Finding the pressure that gives AlIn2As2P (Cm) the wanted lattice parameter b

So here's the problem: for AlIn2As2P (Cm), what pressure gives a lattice parameter b of 4.12 Å, to within 0.01 Å? We'll work it out with PET-OMat-S calculations in UPET. The set of possible runs is limited to 0, 1.5, 3 and 4.5 GPa.

At 1.5 GPa, the first calculation comes out at 4.18 Å. The value so far is too high. We know that pressure usually shortens the lattice parameters, so the next setting should lie on the side that corrects this. That points to 3 GPa, which gives 4.15 Å. Using a straight line through the two latest runs, we'd expect the target at about 4.5 GPa. We run the nearest setting, 4.5 GPa, and get 4.12 Å. So the result falls within the tolerance, and the search is finished after three runs.